Here it is shown how one of 10 crystals with the Heusler structure that contain molybdenum can be found with a Fermi velocity within 0.10 ×10⁵ m/s of 5.14 ×10⁵ m/s. Each calculation is made with PBE in FLEUR MaX-R8.1 and covers a single candidate. The crystal structures used here had been relaxed beforehand with a different method, PBEsol.

Before the search is started, the mean atomic mass is known for every candidate, as shown below.

| candidate | mean atomic mass (u) |
|---|---|
| TaNbMo2 | 116 |
| Ti2AlMo | 55 |
| RuWMo2 | 119 |
| ZrNbMo2 | 94 |
| AlRu2Mo | 81 |
| Co2MoGe | 72 |
| MnMo2Si | 69 |
| Ni2CuMo | 69 |
| TiNbMo2 | 83 |
| AlFe2Mo | 59 |

The choice of candidates can be guided by earlier results for crystals with the Heusler structure that contain molybdenum. In those, the Fermi velocity was mostly higher when the mean atomic mass was higher. The search is started with Ti2AlMo. Its Fermi velocity comes out as 3.17 ×10⁵ m/s. The result lies below the target. For this reason AlRu2Mo is taken next, as its mean atomic mass is higher (81 u). A value of 2.53 ×10⁵ m/s is obtained. The result for AlRu2Mo has moved away from the target, against the rule of thumb. So mean atomic mass is not all that counts, and the search is continued. A higher mean atomic mass should bring the value up, so TaNbMo2 is chosen, with 116 u. Its result is 7.66 ×10⁵ m/s. If a straight line is drawn through the last two results, the target is expected at a mean atomic mass of about 99 u. The closest candidate left is ZrNbMo2 (94 u), for which 5.55 ×10⁵ m/s is obtained. From the last two results, a straight line suggests a mean atomic mass of about 90 u. The candidate closest to this is TiNbMo2, with 83 u, and a value of 5.11 ×10⁵ m/s is found. This crystal is therefore the one that was looked for, and the search is complete.